Calculations with PBEsol, performed in GPAW, are used to determine the biaxial strain in the (001) plane at which Al3GaSb2As2 (Cmm2) attains a density of 4.22 g/cm³, to within 0.01 g/cm³. The set of settings at which calculations were possible is limited to 0, +1.2, +2.4 and +3.6 %.

The search begins at 0 %, where the value obtained is 4.37 g/cm³. The value obtained so far is too high. Since stretching a crystal usually lowers its density, the next run uses +1.2 %, which gives 4.31 g/cm³. The value approached the target without reaching it, so the setting is taken further, to +3.6 %, where the result is 4.22 g/cm³. Since this agrees with the target of 4.22 g/cm³ to within the tolerance, the search concludes after three runs.